Target: a minimum direct gap of 0.86 eV, within 0.04 eV. Candidates: 12 crystals that contain indium. Each is calculated in turn with PBE in GPAW. For each candidate, the formation energy was calculated earlier. The table below collects these values.

```
candidate	structure	formation energy (eV/atom)
GaInTe3	Cc	-0.31
Sr2NbInN4	C2/m	-0.54
AlIn3P4	Pmm2	-0.34
Y2ScInN4	I-4m2	-1.20
Ga2InP3	I-4m2	-0.34
CuInS2	R-3m	-0.40
Al3Ga2InSb6	C2	-0.16
Mg2VInO6	Cc	-2.18
InAlN2	I-42d	-0.59
AlIn3SbP3	Pmm2	-0.25
NaCaIn3P4	P-43m	-0.36
Al2InSbAs2	I-4m2	-0.28
```

For crystals that contain indium, earlier results link the formation energy to the minimum direct gap. A higher formation energy mostly means a smaller minimum direct gap. Candidates are chosen accordingly.

The first candidate is AlIn3P4. Its minimum direct gap comes out as 0.98 eV. Too high. The next pick is Al3Ga2InSb6, whose formation energy is higher, at -0.16 eV/atom. It gives 0.38 eV. The last two results define a straight line. It reaches the target near a formation energy of -0.30 eV/atom. GaInTe3 is the nearest candidate left, at -0.31 eV/atom. It gives 0.90 eV. This crystal matches the target of 0.86 eV. The search is complete after three runs.